**SnSeS (Cm): adjusting the biaxial strain in the (001) plane to reach a set volume per atom**

Suppose we need SnSeS (Cm) with a volume per atom of 23.888 Å³, within 0.040 Å³. Which biaxial strain in the (001) plane achieves this? Calculations with PBE+D3(BJ) in VASP will tell. Calculations are available only at the following settings: -1.6, -0.8, 0, +0.8 and +1.6 %.

We begin at 0 % and obtain 24.074 Å³. So far the result is too high. We know that stretching a crystal usually gives it more volume. Following that, the next run uses −1.6 % and yields 23.665 Å³. Drawing a straight line through the last two points gives an estimate of about −0.73 %. We run the nearest setting, −0.8 %, and get 23.878 Å³. We have reached the target of 23.888 Å³ within the tolerance, so we stop.